For CaSe (rock salt), the aim is to find the share of Ca replaced by Pb at which the heat capacity at 300 K becomes 24.41 J/(K·mol of atoms), within 0.06 J/(K·mol of atoms). This was done with PBEsol, using VASP 6.6.1. I should say that runs are possible at 0, 25, 50, 75 and 100 % and at nothing in between.

The first run was at 75 %, with a result of 25.18 J/(K·mol of atoms).

That is too high, and from one run alone it isn't clear which way to go, so the second run was at 50 %. It gave 24.89 J/(K·mol of atoms).

A straight line through the last two runs reaches the target at about 9 %. The nearest setting available is 0 %, which gave 24.24 J/(K·mol of atoms).

The results at 0 % and 50 % bracket the target, so the next run was at 25 %. It gave 24.55 J/(K·mol of atoms).

0 % and 25 % are neighbouring settings, and the target of 24.41 J/(K·mol of atoms) lies between their results, but neither comes within the tolerance. The closer of the two is 25 %, at 24.55 J/(K·mol of atoms). A straight line between the two results would reach 24.41 J/(K·mol of atoms) at about 14 %.